We seek the biaxial strain in the (10-10) plane that brings the minimum direct gap of BaAg2S2 (P-3m1) to 1.18 eV. The tolerance is 0.01 eV. Calculations use r2SCAN in VASP. We used structures relaxed with PBEsol. Calculations are available only at -3, -1.5, 0, +1.5 and +3 %.

We start at 0 %. This gives 1.34 eV. The value lies above the target. A second run, at +3 %, gives 1.18 eV and shows the direction. The tolerance is met, and the search ends here.